Which biaxial strain in the (11-20) plane gives Al2AsP (R3m) a minimum optical phonon frequency of 76.9 cm⁻¹? We accept results within 0.6 cm⁻¹. The calculations use VASP with PBEsol. Only a fixed set of settings can be used. These are -3.6, -2.4, -1.2 and 0 %.

We begin with 0 % and obtain 85.1 cm⁻¹. The first setting lies at the end of the range. Its value is too high. So the search continues on the one side that is left, with −1.2 %. This gives 81.4 cm⁻¹. By a straight line through the last two runs, the target lies near −2.7 %. The nearest setting is −2.4 %. It yields 77.0 cm⁻¹. This meets the target. The search is over after three runs.